# Share of N replaced by C needed for a given lattice parameter c in Zr3HfN4 (I4/mmm)

Calculations with PBE, run in VASP, were used to find the share of N replaced by C that brings the lattice parameter c of Zr3HfN4 (I4/mmm) to 9.2706 Å, allowing a deviation of 0.0100 Å. Calculations for this entry are available only at 0, 37.5, 50, 75 and 100 %.

The opening run is made at 50 % and comes out at 9.3138 Å.

This is too high, and since a single run does not show which way to go, a second one is made at 0 %, giving 9.1532 Å.

A straight line through the last two runs reaches the target at about 37 %. The nearest available setting is 37.5 %, which gives 9.2643 Å.

This result lies within the tolerance, and the search ends.